Candidates for a given Debye temperature from crystals of space group R3m

Among 15 crystals of space group R3m, which one has a Debye temperature of 531.1 K? The tolerance is 20.0 K. Candidates are calculated one after another with PET-OMat-S in UPET.

For each candidate, the volume per atom is already available from earlier calculations. These values are collected in the following table.

```
candidate    volume per atom (Å³)
Cd5Hg2TeS6                   27.7
Cu4SeC4S3N4                  18.1
B5SbAs3P                     14.4
LuFeNiO4                     12.3
Mg3ZnSe3S                    25.1
MnFe2Co                      10.4
Ga5AsP4                      21.4
NaBiSeS                      26.0
Zr2Ti2VN5                    10.5
AlIn6As2N5                   18.4
FeCo2Pd2                     13.0
ZnSiN2                       10.8
Zr3HfCN3                     12.3
Cd5Te4Se                     35.0
ZrTiVC2                      12.6
```

Within crystals of space group R3m, the volumes per atom and Debye temperatures from earlier results mostly move in opposite directions. A larger volume per atom thus points to a lower Debye temperature. This guides which candidate is tried next.

The first candidate is Cd5Te4Se. Its Debye temperature comes out as 160.6 K.

The target is higher than this result. A candidate with a smaller volume per atom is therefore chosen. AlIn6As2N5, at 18.4 Å³, gives 269.6 K.

The result falls short of the target. So we choose MnFe2Co, whose volume per atom is smaller at 10.4 Å³. Its result is 522.2 K.

This is the crystal that was looked for. No further candidates need to be checked.